Calculations with MACE-MPA-0 in MACE 0.3.16 determine the share of Cd replaced by Zn at which the transverse speed of sound of CdO (rock salt) comes to 2.76 km/s, within 0.02 km/s. Settings other than 0, 25, 50, 75 and 100 % are not available.

The search begins at 0 %, giving 2.32 km/s.
The first run used an extreme setting and gave a value that is too low, which leaves settings on one side only. The next is 25 %, giving 2.51 km/s.
By a straight line through the last two results, the target lies at about 58 %. Run at the nearest setting, 50 %: 2.70 km/s.
Moving further in the same direction, a run at 100 % gives 3.18 km/s.
With the target between the results at 50 % and 100 %, the next run at 75 % gives 2.76 km/s.
The target 2.76 km/s is met within the tolerance, which ends the search after five runs.

The table lists every run above in the order in which it was made.

```
share replaced (%)  transverse speed of sound (km/s)
0                                               2.32
25                                              2.51
50                                              2.70
100                                             3.18
75                                              2.76
```